## Searching among crystals with the cubic perovskite structure that contain oxygen for a wanted lattice parameter a

Our question: among 12 crystals with the cubic perovskite structure that contain oxygen, which one has a lattice parameter a of 4.091 Å, to within 0.020 Å? Each candidate is calculated separately with MACE-MPA-0 in MACE. Each candidate's mean atomic mass is known in advance and appears in the table.

```
candidate,mean atomic mass (u)
CaHfO3,53.3
SrNbO3,45.7
TiGeO3,33.7
YTiO3,37.0
TiBiO3,61.0
MgPbO3,55.9
HfPbO3,86.7
AlGaO3,28.9
CaSiO3,23.2
BaTaO3,73.3
MgTiO3,24.0
LaLuO3,72.4
```

Earlier results tell us something helpful about crystals with the cubic perovskite structure that contain oxygen: those with a higher mean atomic mass mostly have a larger lattice parameter a. We let this guide the search. We start with HfPbO3. The calculation gives 4.158 Å. To bring the value down toward the target, we try BaTaO3, with a lower mean atomic mass of 73.3 u. The result is 4.134 Å. If the mean atomic mass and the result were linked by a straight line, the target would sit at about 49.3 u. We choose SrNbO3, whose mean atomic mass of 45.7 u is closest, and get 4.079 Å. This crystal matches the target closely enough, and the search is complete.